Using UPET with PET-OMAD-S, we calculate the lattice parameter a of 15 crystals of space group R-3 that contain fluorine, one at a time, looking for a value of 4.955 Å within 0.030 Å. The table below lists the mean atomic mass of each candidate, which is already known.

| candidate | mean atomic mass (u) |
|---|---|
| LiAuF6 | 39.74 |
| BaSnF6 | 46.25 |
| LiAsF6 | 24.48 |
| AlInF6 | 31.97 |
| CdPtF6 | 52.68 |
| LiTaF6 | 37.73 |
| GaInF6 | 37.32 |
| NaAsF6 | 26.49 |
| LiPF6 | 18.99 |
| CdPdF6 | 41.60 |
| ZnPdF6 | 35.72 |
| AlGaF6 | 26.34 |
| MgPdF6 | 30.59 |
| ScInF6 | 34.22 |
| CdSnF6 | 43.14 |

Among crystals of space group R-3 that contain fluorine, a higher mean atomic mass has mostly gone with a larger lattice parameter a in earlier results. This helps us decide which candidate to try. First, MgPdF6 is calculated, giving a lattice parameter a of 5.015 Å. The value lies above the target, and the next choice is therefore NaAsF6, with a lower mean atomic mass of 26.49 u. Its result is 5.379 Å. The result for NaAsF6 moved away from the target, against the rule of thumb, so the mean atomic mass is not all that matters. The search continues. To bring the value down, we pick a crystal with a lower mean atomic mass: LiPF6, at 18.99 u. This gives 4.974 Å. As this falls within the tolerance, the search ends with this crystal, after three runs in total.